A crystal with the target maximum atomic spin moment among films with (110) faces

Which of 10 films with (110) faces has a maximum atomic spin moment of 2.289 μB, within 0.100 μB? To answer this, I calculated the maximum atomic spin moment of one candidate after another with PBEsol in VASP. Before these calculations, I relaxed all structures with PBE.

From earlier calculations, I have the following values of density of states near the Fermi level for the candidates.

| candidate | crystal structure | film | DOS within 0.2 eV of the Fermi level (states/eV per atom) |
|---|---|---|---|
| Ni2AuIr(110) | Pmmm | 6.5 Å | 1.61 |
| Nb3Fe2(110) | – | 12 Å, Fe at the surface | 1.46 |
| Al2Fe3Ru3(110) | – | 8 Å, Ru at the surface | 1.07 |
| TiCo(110) | CsCl type | 12.7 Å | 0.90 |
| MnAl2Cu(110) | P4/mmm | 4.0 Å | 0.52 |
| Fe3Co2(110) | – | 10 Å, Co at the surface | 0.96 |
| MnNiSb(110) | half-Heusler | 10.4 Å | 0.37 |
| Ni2PdPt(110) | Pmmm | 8.7 Å | 1.69 |
| Ti2AlHg(110) | – | 8 Å, Hg at the surface | 1.19 |
| Fe3Si(110) | Fm-3m | 5.9 Å | 0.98 |

Earlier results for films with (110) faces show that those with a higher density of states near the Fermi level mostly have a smaller maximum atomic spin moment. I used this to guide the choice of the next candidate.

1. For the first candidate, Fe3Si(110), the calculation gives 2.600 μB.
2. To bring the result down, I turned to Al2Fe3Ru3(110), which has a higher density of states near the Fermi level of 1.07 states/eV per atom. Its result is 2.322 μB.

This crystal is therefore the one I was looking for.